This search targets a gap between filled and empty levels of 1.535 eV, within 0.080 eV, for MoSeS (sheet), varying the share of S replaced by P. All runs use PBE in VASP. Calculations are available only at the following settings: 0, 8.33, 12.5 and 25 %.

Run 1 is made at 8.33 % and gives 0.074 eV. The result falls short of the target. To establish the direction, a second run is made at 0 %. It gives 1.518 eV. This meets the target within the tolerance. In total, two runs were needed.